Mn6ZnGeC2 (P4/mmm): setting the maximum atomic spin moment by strain along [001] under uniaxial stress

The aim is to find the strain along [001] under uniaxial stress at which the maximum atomic spin moment of Mn6ZnGeC2 (P4/mmm) reaches 1.666 μB, to within 0.009 μB. Calculations with PBE in the unnamed plane-wave code are used for this. The geometries used were relaxed with LDA in advance. The choice of setting is confined to 0, +0.5, +1 and +1.5 %.

Starting at +1 % gives 1.601 μB. As the value is too low and the direction is not yet known, the next run is at +1.5 %. It yields 1.667 μB.

That meets the target of 1.666 μB within the tolerance, and the search stops after two runs. Interpolation between the runs puts exactly 1.666 μB at about +1.492 %.